The question is which of 9 crystals of space group C222 has a maximum zone-centre phonon frequency without LO shift of 931.74 cm⁻¹, within 20.00 cm⁻¹. I calculate the maximum zone-centre phonon frequency without LO shift with MACE-MPA-0+D3(BJ) in MACE, one candidate at a time.

I start from the known mean atomic mass of the candidates, listed here.

| candidate | mean atomic mass (u) |
|---|---|
| Zr3GeO8 | 39.5 |
| Hf2GeO6 | 58.4 |
| Al2InAs3 | 65.6 |
| Zr2HfSnO8 | 50.6 |
| Ti2SnO6 | 34.5 |
| Zr3TiO8 | 37.5 |
| Ge2CO6 | 28.1 |
| Zr3HfO8 | 48.3 |
| W2MoSi6 | 70.2 |

Earlier results for crystals of space group C222 show that those with a higher mean atomic mass mostly have a lower maximum zone-centre phonon frequency without LO shift, and I use that to guide the choice.

1. My first calculation is for Zr3TiO8 and gives 755.22 cm⁻¹.
2. Too low, so I move to a lower mean atomic mass. Ge2CO6 has 28.1 u and comes out at 1081.05 cm⁻¹.
3. A straight line through the last two results puts the target at a mean atomic mass of about 32.4 u. Of the crystals left, Ti2SnO6 comes nearest (34.5 u), and it gives 880.70 cm⁻¹.

I have no untried candidate left in the range that matters. The data and the search rule put the mean atomic mass of the wanted crystal between 28.1 u and 34.5 u, yet every remaining crystal lies outside that window. Ti2SnO6 comes closest with 880.70 cm⁻¹.